This search looked for the pressure that brought the lattice parameter a of Li2S (antifluorite) to 5.315 Å, with a tolerance of 0.020 Å, using r2SCAN+D3(BJ) in GPAW 26.7.0. The workflow allowed runs at 0, 3, 6 and 12 GPa and at no other settings.

At 0 GPa, the first run gave 5.656 Å.

Because pressure usually shortens the lattice parameters, a result that was too high indicated which side to search next. The workflow ran 6 GPa and obtained 5.452 Å.

The last two runs, joined by a straight line, pointed to about 10.0 GPa. At 12 GPa, the closest available setting, the result was 5.317 Å.

The result lay close enough to the target of 5.315 Å, so the search stopped here.

All runs were recorded in the following table in the sequence in which they were made.

```
pressure (GPa)  a (Å)
0               5.656
6               5.452
12              5.317
```